A band gap of 1.10 eV is wanted, within 0.10 eV. The candidates are 9 crystals that contain tin. Each is calculated in turn, with vdW-DF-cx in SIESTA 5.4.2. Before these calculations, the structures had been relaxed with PBEsol.

The mean atomic mass of each candidate is available beforehand. It is shown here.

```
candidate            mean atomic mass (u)
CuAu2Sn3 (P-3m1)                   135.60
BaCa2Sn3O9 (P4/mmm)                 47.84
HfSnO4 (P-4m2)                      60.20
V4Ge5Sn (Imm2)                      68.56
Co3Au3Sn2 (R-3m)                   125.64
Sr2TiSnO6 (P4/mmm)                  43.78
Sr2ZrSnO6 (P4/mmm)                  48.12
AuSn8Sb (C222)                     126.84
Sr2HfSnO6 (P4/mmm)                  56.84
```

Earlier results are available for crystals that contain tin. They show that those with a higher mean atomic mass mostly have a smaller band gap, and the candidates are chosen accordingly. For V4Ge5Sn, taken first, a band gap of 0.00 eV is found. The result is too low. A lower mean atomic mass is therefore sought. BaCa2Sn3O9 is chosen (47.84 u), and it gives 1.08 eV. This crystal meets the requirement. The search is finished after two runs.